### Identification of a crystal with a given elastic constant C12 among crystals with the cubic perovskite structure

This section searches 13 crystals with the cubic perovskite structure for an elastic constant C12 of 52.33 GPa within 5.00 GPa, calculating one candidate at a time with r2SCAN in VASP.

For each candidate, the table below gives the volume per atom obtained in previous calculations.

```
candidate  volume per atom (Å³)
CsGeI3                    41.66
LaCuO3                    11.35
GaBiO3                    11.51
LaGaO3                    11.70
CsPbI3                    51.19
BaGeO3                    12.05
YCuO3                     10.54
CsMnF3                    16.15
CaGeO3                    10.45
CaSnO3                    12.99
CsSnI3                    48.66
AlGaO3                     9.52
MoPbO3                    12.79
```

The selection relies on a trend found earlier for crystals with the cubic perovskite structure: a larger volume per atom mostly accompanies a lower elastic constant C12.

BaGeO3 is calculated first and gives 115.50 GPa. The result exceeds the target. The next candidate is therefore CsGeI3, whose volume per atom is larger at 41.66 Å³. Its result is 8.71 GPa. This is too low, so a crystal with a smaller volume per atom is taken next: CsMnF3, with a volume per atom of 16.15 Å³. It gives 50.12 GPa. The crystal sought has thereby been found, after three runs in total.